The target is a minimum direct gap of 2.96 eV for Zr2HfTiO8 (C222), with an accepted deviation of 0.01 eV. The required biaxial strain in the (001) plane is found from a series of PBEsol calculations in Quantum ESPRESSO. Calculations can be performed only at -3, -2, -1 and 0 %.

At -3 %, a value of 2.91 eV is obtained in the first run.

The first run was made at the extreme setting of the range, and the value obtained there was too low. Only settings on one side remain, so -1 % is run next. It gives 3.01 eV.

The last two runs are joined by a straight line, which meets the target at roughly -2.0 %. A run at -2 %, the nearest available setting, yields 2.96 eV.

The search therefore ends, the target of 2.96 eV having been reached within the tolerance after three runs.